The biaxial strain in the (001) plane at which the maximum zone-centre phonon frequency without LO shift of BN (zinc blende) reaches 1049 cm⁻¹, within 4 cm⁻¹, is sought by calculations with PBE in Quantum ESPRESSO. No settings other than -2, -1, 0, +1 and +2 % were considered in the runs.

The first calculation, at 0 %, results in 1026 cm⁻¹. As the result is too low and its dependence on the setting is not yet known, +2 % is tried as a second point. It yields 999 cm⁻¹. A straight line through the last two runs reaches the target at about -1.7 %. The nearest available setting, -2 %, gives 1072 cm⁻¹. From the last two runs, a straight line suggests about -0.7 %. The closest setting available is -1 %, which yields 1049 cm⁻¹. This is within the tolerance, and the search is ended.